To find the biaxial strain in the (100) plane giving BiSbS3 (C2) an effective hole mass of 1.139 mₑ (tolerance 0.005 mₑ), a series of PBE calculations was carried out in GPAW 26.7.0. Calculations are available only at 0, +1.2, +2.4 and +3.6 %.

The search begins at 0 %, which gives 1.068 mₑ.

A value below the target from the first run, taken at an end of the range, leaves only one direction open. Next in that direction is +1.2 %, with a result of 1.104 mₑ.

On a linear estimate from the two latest runs, the target lies near +2.4 %. The nearest setting is +2.4 %, giving 1.139 mₑ.

The result is within the tolerance, and no further runs are needed.